The task is to find, among 9 crystals that contain lithium, a crystal whose shear modulus is 12.29 GPa, with a tolerance of 0.60 GPa. Each candidate is calculated in turn using PET-MAD-S 1.6 in UPET 0.3.1. Each candidate's mean nearest-neighbour distance, known from earlier work of this kind, is given in the table that follows.

| candidate | structure | mean nearest-neighbour distance (Å) |
|---|---|---|
| LiGaF4 | P-43m | 1.79 |
| Li8GeO6 | P6_3cm | 1.88 |
| Li2GaAu | F-43m | 2.68 |
| Ba2Li2AsP | Pmm2 | 2.84 |
| LiAl2AgS4 | I-4 | 2.32 |
| LiMgAgSn | F-43m | 2.89 |
| Li2MgPb | P6_3/mmc | 2.85 |
| Li3AuI4 | I4/mmm | 2.93 |
| Li2HCl | R-3m | 2.32 |

Since earlier results for crystals that contain lithium show the shear modulus mostly to be lower when the mean nearest-neighbour distance is larger, the candidates are chosen with this in mind.

We start with Li8GeO6. Its shear modulus is 56.36 GPa.

The result is above the target. We therefore move to a larger mean nearest-neighbour distance and take Li3AuI4 (2.93 Å), which gives 12.21 GPa.

This crystal meets the requirement, and the search is complete.